## Finding the thickness of a film with (10-10) faces at which CrTe (NiAs type) has a given net spin moment per atom

Find the thickness of a film with (10-10) faces for which the net spin moment per atom of CrTe (NiAs type) equals 1.858 μB, within 0.003 μB. The calculations use PBEsol and run in Quantum ESPRESSO. Calculations are available only at 3.5, 7, 10.5 and 14 Å.

The first setting is 7 Å. The value there is 1.947 μB. This is too high. One run does not show which way to go. So a second run is made at 3.5 Å. It gives 1.988 μB. The value moved away from the target. We therefore try 10.5 Å instead. It gives 1.856 μB. The result lies within the tolerance. We are done after three runs.